# On the pressure required for a given volume per atom of LaYO3 (P3m1)

The question is at which pressure the volume per atom of LaYO3 (P3m1) reaches 14.067 Å³, within 0.050 Å³. I approached it with vdW-DF-cx calculations in SIESTA 5.4.2. Please keep in mind that only 0, 2.5, 5, 7.5 and 10 GPa can be computed. Intermediate settings are not accessible.

At 0 GPa, the calculation gives 14.818 Å³. Because pressure lowers the volume per atom, and the current value is too high, the appropriate next step is 2.5 GPa. The run there gives 14.546 Å³. Linearly, the target would be reached at about 6.9 GPa. The nearest setting available is 7.5 GPa, and it yields 14.067 Å³. That is close enough to the target of 14.067 Å³, and the search concludes after three runs.